### Finding the biaxial strain in the (111) plane at which AlAs (zinc blende) attains a chosen maximum zone-centre phonon frequency without LO shift

I sought the biaxial strain in the (111) plane at which the maximum zone-centre phonon frequency without LO shift of AlAs (zinc blende) reaches 354.17 cm⁻¹ within 0.50 cm⁻¹, using PBEsol calculations in GPAW. Calculations can be carried out only at the following settings: -0.8, 0, +0.8 and +1.6 %.

The first run, at +1.6 %, gave 348.94 cm⁻¹. My first run, at an end of the range of settings, fell short of the target. With every remaining setting on one side of it, I continued with +0.8 % and obtained 351.48 cm⁻¹.

The last two runs, joined by a straight line, point to about -0.05 %. At 0 %, the closest available setting, I obtained 354.25 cm⁻¹. The result agrees with the target within the tolerance, and the search was complete after three runs.